Selecting from crystals of four elements by degree of spin polarisation near the Fermi level

Among 12 crystals of four elements, a crystal with a degree of spin polarisation near the Fermi level of 37 %, within 3 %, is sought. The candidates are calculated individually with AM05 in VASP.

For each candidate, the mean nearest-neighbour distance has already been calculated. These values are as follows.

```
candidate,mean nearest-neighbour distance (Å)
Fe3CoNiPt (P4mm),2.47
MnFeCo3Ni3 (P4mm),2.44
K2FeAuH6 (P4/mmm),1.90
FeCo3Ni3Pd (P4mm),2.47
MnAgPtGe (F-43m),2.70
MnFe2CoPt2 (P4/mmm),2.54
K2FeAgH6 (P4/mmm),1.91
MnFeNiPt (Pmmm),2.56
VGeSnC (P3m1),2.12
FeCo3Ni3Pt (P4mm),2.47
K2FeCuH6 (P4/mmm),1.85
AlCoAgPt (F-43m),2.62
```

For crystals of four elements, previous results indicate that the degree of spin polarisation near the Fermi level is mostly lower where the mean nearest-neighbour distance is larger. The choice of candidates is guided accordingly.

The first candidate is VGeSnC, with a degree of spin polarisation near the Fermi level of 13 %.

The result is too low, so a crystal with a smaller mean nearest-neighbour distance is taken next: K2FeAuH6, with a mean nearest-neighbour distance of 1.90 Å. It gives 81 %.

The last value being too high, K2FeAgH6 follows, with a larger mean nearest-neighbour distance of 1.91 Å. It returns 81 %.

The search ends without a match. Based on the results so far and the rule guiding the search, the wanted crystal should have a mean nearest-neighbour distance between 1.91 Å and 2.12 Å, yet none of the untried candidates falls in that range. The closest result was that of VGeSnC, at 13 %.